Among 13 crystals that contain molybdenum, a crystal with a formation energy of -2.03 eV/atom is sought, with a tolerance of 0.08 eV/atom. Each candidate is calculated in turn, using PBE in GPAW 26.7.0. Earlier calculations provide the mean nearest-neighbour distance of the candidates. The following table summarises them.

| candidate | structure | mean nearest-neighbour distance (Å) |
|---|---|---|
| MoB2 | P6_3/mmc | 1.94 |
| LaMgTlMoO6 | F-43m | 2.12 |
| ScTaMo4 | F-43m | 2.80 |
| Ru2MoSi6 | Immm | 2.49 |
| InMo3Te3 | P6_3/m | 2.86 |
| TiMoSi2Ge2 | F222 | 2.56 |
| AlNi2Mo | Heusler | 2.56 |
| WMoC2 | P-6m2 | 2.20 |
| WMoO6 | Pmm2 | 1.81 |
| Ru2MoSi4Ge2 | Cm | 2.49 |
| Mo10Si3Ge3 | Fmm2 | 2.54 |
| NbMoN2 | Pmm2 | 2.20 |
| Nb2Co3Mo3 | Amm2 | 2.58 |

Earlier results for crystals that contain molybdenum point to a relation between mean nearest-neighbour distance and formation energy. A larger mean nearest-neighbour distance mostly comes with a higher formation energy. The search is guided by this relation. The first candidate is TiMoSi2Ge2. Its formation energy comes out as -0.35 eV/atom. The result is above the target. The next candidate, WMoO6, has a smaller mean nearest-neighbour distance of 1.81 Å and gives -2.03 eV/atom. This crystal is therefore the one that was sought.